Setting the minimum optical phonon frequency of BiSbTe3 (single layer) by varying the biaxial strain in its plane

The aim is the biaxial strain in its plane at which BiSbTe3 (single layer) has a minimum optical phonon frequency of 32.5 cm⁻¹, to within 0.6 cm⁻¹. Calculations use PBE+D3 in CP2K. Only the settings 0, +1.5, +3 and +6 % are available for calculation, and no values in between can be run.

First, 0 %: the run gives 43.9 cm⁻¹. The first run used the setting at one end of the range, and its result was too high. Only settings on one side remain, so the next run used +3 %, which gave 42.7 cm⁻¹.

The step helped but fell short. Further on, at +6 %, the result is 32.4 cm⁻¹. That result is within the tolerance, and the search stops after three runs.